**Finding a crystal with a set ionisation energy among films that contain sulfur**

Among 11 films that contain sulfur, one with an ionisation energy of 4.929 eV is sought. The tolerance is 0.070 eV. Calculations use LDA in SIESTA 5.4.2 and cover one candidate per run. The calculations used structures relaxed earlier with PBE. Input data: the band gap of each candidate, from earlier calculations.

```
candidate        crystal structure                    film  band gap (eV)
Zn3Se2S(11-20)                P3m1                   8.0 Å            2.1
Y4CdAs4S(11-20)                R3m                   9.0 Å            1.1
SnS2(001)                    Fd-3m                   5.3 Å            1.0
Y2Al2SO5(11-20)                  –  11 Å, S at the surface            3.0
Mg3Se2S(11-20)                P3m1                   4.2 Å            3.2
Li3PSe2S2(100)             P-42_1m                  15.4 Å            1.9
Pb2SeS(11-20)                 R-3m                   4.3 Å            1.6
MgZn4S5(11-20)                 R3m                   3.9 Å            3.2
ZrSO(001)                    P2_13                  11.5 Å            1.8
Li3PS4(100)                  I-42m                   8.4 Å            1.8
Pb6Te2SeS3(110)               P2/m                   7.6 Å            0.7
```

Among films that contain sulfur, a larger band gap mostly goes with a higher ionisation energy. Earlier results show this. The search uses it as a guide. Run 1: MgZn4S5(11-20). Result: 6.260 eV. Since the value is too high, Li3PS4(100) follows. Its band gap of 1.8 eV is smaller. The calculation gives 5.598 eV. Too high. The next pick is Y4CdAs4S(11-20), whose band gap is smaller, at 1.1 eV. It gives 4.470 eV. The last two results define a straight line. It reaches the target near a band gap of 1.4 eV. Pb2SeS(11-20) is the nearest candidate left, at 1.6 eV. It gives 4.939 eV. The condition is fulfilled by this crystal. No further candidates are examined.